Here the goal is a band gap of 1.20 eV for MoS2 (P6_3/mmc), within 0.01 eV, and the setting to vary is biaxial strain in the (0001) plane. All runs use G0W0@PBE in ABINIT. For the structures themselves, a prior relaxation with PBE+D3(BJ) was used. Keep in mind that calculations could only be done for -3, -1.5, 0, +1.5 and +3 %.

First try: 0 %, which gives 1.23 eV. That is too high, and one run doesn't show which way to go, so the second run is at +3 %. It gives 0.97 eV.

The runs at 0 % and +3 % fall on either side of the target. Going to +1.5 %, between the two, gives 1.20 eV. That matches 1.20 eV within tolerance, so the search is done.

The full list of runs, kept in the order they were carried out, is below.

| strain (%) | band gap (eV) |
|---|---|
| 0 | 1.23 |
| 3 | 0.97 |
| 1.5 | 1.20 |